The task is to find the strain along [100] under uniaxial stress at which Y3Al2GaIn2N8 (Cm) has a mean nearest-neighbour distance of 2.169 Å. A deviation of 0.001 Å is allowed. Each run is a calculation with r2SCAN, done in the unnamed code. A calculation is possible at -2.4, -1.2, 0, +1.2 and +2.4 %, but at no other setting.

The first run is at 0 %. It gives 2.156 Å.

We are too low, but one run cannot show the way. The next run is at −1.2 %. It gives 2.169 Å. The target of 2.169 Å is reached within the tolerance. The search ends after two runs.